**The phonon-limited hole mobility at 300 K of crystals of three elements: finding a match to a target**

The task: find which of 13 crystals of three elements reaches a phonon-limited hole mobility at 300 K of 153.7 cm²/(V s), within 10.0 cm²/(V s), calculating one candidate at a time with r2SCAN in VASP 6.6.1. For the mobility, the bands were fitted to HSE06 in VASP, and the electron–phonon couplings come from a GGA in Quantum ESPRESSO. Earlier calculations supply the following values of effective hole mass:

| candidate | structure | hole mass (mₑ) |
|---|---|---|
| MgGeN2 | I-42d | 0.59 |
| MgCdTe2 | P-4m2 | 0.34 |
| Mg2TeSe | R-3m | 0.35 |
| HfPdGe | half-Heusler | 0.40 |
| BaAsH | R3m | 0.33 |
| GaAl3As4 | P-43m | 0.23 |
| SrMgTe2 | R-3m | 0.34 |
| Ga2AsP | R3m | 0.17 |
| GaInP2 | P-4m2 | 0.20 |
| BaMg2Sb2 | P-3m1 | 0.27 |
| InAlN2 | Pmc2_1 | 0.59 |
| Ga3AsP2 | I-4m2 | 0.19 |
| HfRhAs | half-Heusler | 0.25 |

In earlier results for crystals of three elements, effective hole mass and phonon-limited hole mobility at 300 K mostly move in opposite directions, a larger effective hole mass coming with lower values of phonon-limited hole mobility at 300 K. The next candidate is chosen accordingly.

For HfPdGe, the first candidate, the phonon-limited hole mobility at 300 K is 133.3 cm²/(V s). The value is too low, so MgCdTe2 is tried next for its smaller effective hole mass of 0.34 mₑ. It gives 48.4 cm²/(V s). Against the rule of thumb, MgCdTe2 moved the result away from the target. The effective hole mass alone does not decide, and the search continues. As the value fell short of the target, GaAl3As4, whose effective hole mass is smaller at 0.23 mₑ, was calculated next and gave 215.8 cm²/(V s). A straight line through the last two results puts the target at an effective hole mass of about 0.27 mₑ. Of the crystals left, BaMg2Sb2 comes nearest (0.27 mₑ), and it gives 147.2 cm²/(V s). This is the crystal that was looked for, and the search ends.